Screening germanium-doped crystals for a target change in volume per atom

This search covers 12 germanium-doped crystals. We seek a change in volume per atom of 0.89 % within 0.08 %. Each candidate is calculated in turn with r2SCAN+SOC in the unnamed plane-wave code. The distance to the site's neighbours of the candidates, from earlier calculations, is listed below.

\begin{tabular}{lrrr}
\hline
candidate & crystal structure & defect & mean distance to neighbours (Å) \\
\hline
BaCu6As2 & P4/mmm & Ge-doped, cell of 36 atoms & 2.439 \\
TiAlCu2 & Heusler & Ge-doped, cell of 32 atoms & 2.622 \\
SnTe & rock salt & Ge-doped, cell of 32 atoms & 2.916 \\
Ti2SbP & P6\_3/mmc & Ge-doped, cell of 32 atoms & 2.713 \\
AlCo & CsCl type & Ge-doped, cell of 32 atoms & 2.425 \\
NbN & WC type & Ge-doped, cell of 36 atoms & 2.356 \\
Zn2Si2As3P & C2 & Ge-doped, cell of 32 atoms & 2.396 \\
ScInPdPt & F-43m & Ge-doped, cell of 32 atoms & 2.738 \\
CoSi2 & fluorite & Ge-doped, cell of 24 atoms & 2.336 \\
CaLi2SiO4 & I-42m & Ge-doped, cell of 32 atoms & 1.753 \\
Nb2GaC & P6\_3/mmc & Ge-doped, cell of 32 atoms & 2.972 \\
CuAg2PSe4 & I-4 & Ge-doped, cell of 40 atoms & 2.382 \\
\hline
\end{tabular}

This trend holds for germanium-doped crystals in earlier results: a larger distance to the site's neighbours mostly means a smaller change in volume per atom. It guides the next choice.

The search begins with Ge-doped CuAg2PSe4, which gives 0.57 %. Below the target, the search moves to a smaller distance to the site's neighbours and takes Ge-doped CoSi2 (2.336 Å). This gives 0.93 %. This crystal matches the target of 0.89 %. No further candidates are needed.